The task is to find the biaxial strain in the (001) plane at which NaAgO (half-Heusler) has a mean nearest-neighbour distance of 2.4144 Å, within 0.0020 Å, using PET-MAD-S 1.6 in UPET. Calculations are available only at the following settings: -2, -1, 0, +1 and +2 %.

The run at +1 % comes first and gives 2.4380 Å.

The value so far is too high. Since stretching a crystal usually moves its atoms apart, the next run uses −1 %, which gives 2.4145 Å. The result meets the target of 2.4144 Å within the tolerance, so no further run is needed. The search took two runs.